Determination of the biaxial strain in the (001) plane at which Na4SeS (P4/mmm) attains a specified in-plane stress

The biaxial strain in the (001) plane at which the in-plane stress of Na4SeS (P4/mmm) reaches -1.3 GPa, within 0.1 GPa, is sought. It is determined by calculations with r2SCAN+D3(BJ) in GPAW. Runs are limited to the following settings: -2, -1, +1 and +2 %.

A first calculation is made at -1 %, with the result -0.6 GPa. Because more stretching needs more tensile stress, a value that is too high indicates on which side the search should continue. Accordingly, -2 % is tried next, and -1.3 GPa is obtained. Agreement with the target within the tolerance is reached, and the search is closed, two runs having been made.